Which of 10 crystals with the zinc-blende structure has a Young's modulus of 138.3 GPa, within 10.0 GPa? We calculate the Young's modulus one candidate at a time with GFN1-xTB in tblite.

Earlier calculations give the volume per atom of each candidate:

| candidate | volume per atom (Å³) |
|---|---|
| BAs | 13.1 |
| CuI | 29.7 |
| SiGe | 23.1 |
| CuBr | 24.5 |
| BeTe | 21.4 |
| BP | 12.0 |
| TiC | 12.0 |
| BN | 5.9 |
| GeC | 12.4 |
| SiSn | 27.5 |

Earlier results for crystals with the zinc-blende structure show that a larger volume per atom mostly goes with a lower Young's modulus, which guides the choice.

First, GeC is calculated: 265.1 GPa. Too high. A larger volume per atom is needed, so BAs (volume per atom 13.1 Å³) is calculated, giving 304.2 GPa. Against the rule of thumb, the value for BAs moved away from the target. The volume per atom is therefore only a partial guide, and the search proceeds. To lower the result, the next candidate has a larger volume per atom: BeTe at 21.4 Å³, yielding 145.2 GPa. This crystal meets the target of 138.3 GPa, ending the search after three runs.